Candidates from a set of 14 crystals that contain sodium are calculated one at a time with G0W0@PBE in VASP, until one shows a band gap of 6.444 eV within 0.200 eV. All crystal structures are relaxed beforehand with PBEsol. For every candidate, the mean atomic mass is already known and appears in the following table.

| candidate | structure | mean atomic mass (u) |
|---|---|---|
| NaIO4 | I4_1/a | 35.65 |
| Na3BrCl2 | I4/mmm | 36.63 |
| BaNa4S2Br2 | P4/mmm | 50.36 |
| Na2MgSeS | I2_12_12_1 | 36.26 |
| Na2TaNbO6 | R3 | 41.58 |
| Na2BrCl | P4/mmm | 40.33 |
| Na4SeS | P4/mmm | 33.83 |
| KNaGa2Te4 | I422 | 88.99 |
| Ba2Na2H3F3 | P-4m2 | 38.07 |
| NaSbN2 | R-3m | 43.19 |
| Na3As2PBr2 | Fmm2 | 51.20 |
| NaSrLiGeS4 | I-4 | 39.80 |
| NaSr2ClO6 | Fm-3m | 32.97 |
| Na4H3F | Pm-3m | 14.25 |

The choice follows a trend from earlier results for crystals that contain sodium: those with a higher mean atomic mass mostly show a smaller band gap.

Starting with KNaGa2Te4, we find a band gap of 1.104 eV. Since the result is too low, the next candidate has a lower mean atomic mass. For Na2TaNbO6 (41.58 u), we obtain 3.984 eV. The value falls short of the target, and we choose Na4H3F, whose mean atomic mass is lower at 14.25 u. It gives 6.555 eV. This crystal therefore matches the target of 6.444 eV, and the search stops after three runs.